Target for this search: a density of 5.849 g/cm³ for SrCaSn2O6 (Fm-3m), within 0.020 g/cm³, set by choosing the pressure. The runs are done with PET-MAD-S 1.6 in UPET. We can run the calculations at 0, 2.5, 5 and 7.5 GPa, and at no other settings.

The search begins at 0 GPa, which gives 5.804 g/cm³.

The value so far is too low. Because pressure raises the density, the next run uses 2.5 GPa, which gives 5.891 g/cm³.

Neither 0 GPa nor 2.5 GPa is close enough, although these neighbouring settings give results on either side of 5.849 g/cm³. Of the two, 2.5 GPa is closer, at 5.891 g/cm³. A linear estimate between them reaches the target at roughly 1.3 GPa.